**Selecting one of the crystals of space group P3m1 by its effective hole mass**

Out of 16 crystals of space group P3m1, I want one whose effective hole mass comes to 0.631 mₑ within 0.020 mₑ. The calculations use PBE+D3 in CP2K, and I do them for one candidate at a time. Earlier calculations give the minimum direct gap for each candidate, as follows.

```
candidate  minimum direct gap (eV)
Al3AsP2                        2.4
ZnPbTe2                        1.3
Al4SbAs3                       0.6
Ga2BP3                         0.9
AlGaInP3                       0.8
LuBiO3                         1.5
Zn5PbS6                        1.2
Al6AsP5                        2.3
Si7SnC8                        2.6
Zn2CdSe3                       0.7
Zn3HgTe4                       0.5
Sn4SeS7                        1.2
Si5SnC6                        2.5
Al3SbAsP                       0.6
B3SbAsP                        1.5
Zn5HgS6                        0.9
```

I picked the candidate using earlier results for crystals of space group P3m1, where the effective hole mass is mostly larger when the minimum direct gap is larger.

1. Starting with Al3AsP2, I obtain an effective hole mass of 0.313 mₑ.
2. That is too low, so the next candidate should have a larger minimum direct gap. I chose Si7SnC8, whose minimum direct gap is 2.6 eV. It gives 0.621 mₑ.

That is within tolerance of the target, so this is the crystal the search was for.